Using SevenNet-l3i5 in SevenNet 0.13.0, the bulk modulus was computed candidate by candidate to find, among 11 crystals that contain gallium, one at 42.6 GPa within 5.0 GPa.

For each candidate, the mean nearest-neighbour distance had been obtained in earlier calculations. These values are shown below.

```
candidate,structure,mean nearest-neighbour distance (Å)
Al3Ga2InSb6,Cm,2.70
GaInSb2,P3m1,2.75
Sc4GaN5,I4/mmm,2.17
GaCdBiTe,R3m,2.78
Sc2GaInSe6,R3,2.59
Ga2InSbAs2,P3m1,2.56
ScGaCu2O4,P-3m1,1.91
Y3Al4GaO12,R3,1.95
ZnGaCu2,P4/mmm,2.63
Zn3Ga2O6,R3m,1.98
Al2GaSb2As,Cm,2.58
```

The selection relied on a trend observed earlier for crystals that contain gallium: where the mean nearest-neighbour distance was larger, the bulk modulus was mostly lower. The search started with ScGaCu2O4 and obtained 145.3 GPa. The value lay above the target, and the search moved to a larger mean nearest-neighbour distance. The candidate Ga2InSbAs2, with a mean nearest-neighbour distance of 2.56 Å, gave 44.2 GPa. The search among crystals ended here, as this candidate matched the target within the tolerance.